SiGe (R3m): setting the minimum direct gap by biaxial strain in the (11-20) plane

Target: a minimum direct gap of 1.48 eV for SiGe (R3m), within 0.02 eV. The setting varied is biaxial strain in the (11-20) plane, and each run uses HSE06 in VASP. Before the calculations, the structures were relaxed using PBEsol. The available settings are limited to -3, -2, -1 and 0 %.

The first run, at -2 %, gives 1.32 eV. The value is too low. With only one run the direction is unknown, so a second run follows at -3 %, giving 1.15 eV.

Drawing a straight line through the last two results gives about -1.1 %, so the next run is at -1 %, the nearest setting. It gives 1.41 eV. A straight line through the last two runs reaches the target at about -0.5 %. The nearest available setting is 0 %, which gives 1.48 eV. That meets the target of 1.48 eV within the tolerance, and the search stops after four runs.